Search among films with (111) faces for a prescribed surface energy

The search covers 11 films with (111) faces, with the aim of finding a surface energy of 2.47 J/m² (tolerance 0.07 J/m²). Candidates were calculated one after another with EAM in LAMMPS.

The mean nearest-neighbour distance of each candidate, taken from earlier calculations, is listed below.

```
candidate	crystal structure	film	mean nearest-neighbour distance (Å)
Ag3Au(111)	Cu3Au type	7.0 Å	2.8269
Al(111)	fcc	18.7 Å	2.8609
AgAu3(111)	Cu3Au type	4.7 Å	2.7345
Al3Ni(111)	Cu3Au type	11.1 Å	2.6293
Al3Ag(111)	Cu3Au type	9.4 Å	2.8192
Pd(111)	fcc	11.4 Å	2.7031
Ag(111)	fcc	14.0 Å	2.8748
MgZr3(111)	Cu3Au type	10.2 Å	3.0831
Ru(111)	fcc	17.6 Å	2.7137
TiAg3(111)	Cu3Au type	9.4 Å	2.8434
Nb(111)	bcc	6.6 Å	2.6888
```

Within films with (111) faces, earlier results link a larger mean nearest-neighbour distance to a lower surface energy in most cases. The candidates were chosen on this basis.

Starting with Al3Ag(111), the surface energy comes out as 0.95 J/m². The value lies below the target. Nb(111), whose mean nearest-neighbour distance is smaller at 2.6888 Å, was calculated next and gives 2.50 J/m². The result matches the target of 2.47 J/m² within the tolerance, so this is the crystal sought.